The aim here is to find the biaxial strain in its plane at which PtSeS (single layer) has a mean nearest-neighbour distance of 2.4767 Å, to within 0.0010 Å. The runs were done with GFN1-xTB in tblite. Calculations are available only at the following settings: -2, -1, 0, +1 and +2 %.

The search begins at +2 %, which gives 2.4807 Å. The value so far is too high. Since stretching a crystal usually moves its atoms apart, the next setting to try is +1 %, which gives 2.4743 Å. Here the available settings are simply too coarse. The target of 2.4767 Å falls between neighbouring settings +1 % and +2 %, and neither result is within the tolerance. Interpolating in a straight line gives about +1.4 %. The closest actual result is 2.4743 Å, for +1 %.